## Search for the share of Ge replaced by Si that sets the mean nearest-neighbour distance of PdWGe (P-62m)

We determine, with PET-OMat-S calculations in UPET 0.3.1, the share of Ge replaced by Si that brings the mean nearest-neighbour distance of PdWGe (P-62m) to 2.506 Å within 0.003 Å. The available settings are limited to 0, 33.3, 66.7 and 100 %.

The search begins at 66.7 %, with a result of 2.475 Å. The result is too low. With only one point the direction is unknown, so the next run is at 33.3 %, giving 2.490 Å. The last step went in the right direction but not far enough, so the next run is at 0 %. It gives 2.508 Å. The target value 2.506 Å is reached within the tolerance, which ends the search.